# Which strain along [11-20] under uniaxial stress gives InAgO2 (R-3m) the wanted volume per atom

The volume per atom of InAgO2 (R-3m) should come to 14.93 Å³, within 0.01 Å³. The question is which strain along [11-20] under uniaxial stress achieves this, and mBEEF calculations in VASP settle it. Runs were possible at a fixed set of values, namely -3, -2, -1 and 0 %.

We start at 0 %. The result is 15.01 Å³. The result is too high. Basic physics says that stretching a crystal usually gives it more volume. This makes -2 % the sensible next setting. It returns 14.86 Å³. The last two runs define a straight line. It hits the target at roughly -1.1 %. At -1 %, the nearest setting, the value is 14.93 Å³. It lies within the tolerance of the target. No further run is needed.